### Searching crystals that contain oxygen for a wanted maximum zone-centre phonon frequency without LO shift

Among 15 crystals that contain oxygen, which one reaches a maximum zone-centre phonon frequency without LO shift of 1143.2 cm⁻¹ within 10.0 cm⁻¹? The maximum zone-centre phonon frequency without LO shift is calculated for a single candidate at a time, using SevenNet-l3i5+D3(BJ) in SevenNet.

The table below gives the mean nearest-neighbour distance for each candidate, as obtained in earlier calculations.

```
candidate	structure	mean nearest-neighbour distance (Å)
La2ScAlO6	P4/mmm	2.073
Mg3Ti2ZnSi2O12	P1	1.782
MgTiO3	P4mm	1.885
Si3CO8	C2	1.527
Sr2ScTaO6	P4/mmm	2.139
MgSiO3	Cm	1.743
Li2TaOF5	P3_1	1.934
BaTa2O6	Pbam	2.028
NdLu2YO6	R32	2.187
Sc2AlInO6	P-6m2	2.003
Y2AlGaO6	Cm	1.997
Ba2NaTa3O10	P4/mmm	2.114
Mg2HfTiO6	R3	1.971
CaLaScO4	I4mm	2.027
LiBiO2	R-3m	2.351
```

Earlier results for crystals that contain oxygen show that those with a larger mean nearest-neighbour distance mostly have a lower maximum zone-centre phonon frequency without LO shift, and we use this to guide the choice. Starting with Ba2NaTa3O10, we get 913.8 cm⁻¹. Since this falls short, the next candidate should have a smaller mean nearest-neighbour distance. We take MgTiO3, with 1.885 Å, and get 820.8 cm⁻¹. MgTiO3 takes us further from the target, which the rule of thumb does not predict. The mean nearest-neighbour distance alone does not decide the outcome, so the search goes on. To bring the result up, we choose Si3CO8, whose mean nearest-neighbour distance is smaller at 1.527 Å. The calculation gives 1142.1 cm⁻¹. Its value matches the target of 1143.2 cm⁻¹ within the tolerance, so this is the crystal the search was meant to find.